At what biaxial strain in the (001) plane does ZrSnPb2O6 (Cm) get a density of 8.226 g/cm³, within 0.020 g/cm³? Calculations with PBEsol in VASP answer that. As for the grid, it covers -1.2, 0, +1.2 and +2.4 % and nothing in between, since no other settings could be run.

Starting at -1.2 %, the result is 8.575 g/cm³. Here the physics helps: stretching a crystal usually lowers its density. With the current value too high, the search moves to +1.2 %, giving 8.354 g/cm³.

The last two results, joined by a straight line, hit the target at roughly +2.6 %. So next is +2.4 %, giving 8.236 g/cm³. Close enough: the result is within tolerance, and three runs were needed in total.